Finding the pressure that gives TiNbC2 (P4/mmm) a set density

We want the pressure at which the density of TiNbC2 (P4/mmm) reaches 6.34 g/cm³, within 0.01 g/cm³. revPBE calculations in GPAW answer this. The runs exist for 0, 1.5, 3 and 4.5 GPa, and for no other settings.

We start at 0 GPa. The result is 6.30 g/cm³. Here pressure raises the density. Our result is too low, so 3 GPa is the sensible next step. It yields 6.37 g/cm³. Fit a straight line to the last two points. It predicts the target at about 1.7 GPa. At 1.5 GPa, the nearest setting, we obtain 6.33 g/cm³. We are within the tolerance now, and the search stops after three runs.

The table below gives the runs in the sequence they were made.

| pressure (GPa) | density (g/cm³) |
|---|---|
| 0 | 6.30 |
| 3 | 6.37 |
| 1.5 | 6.33 |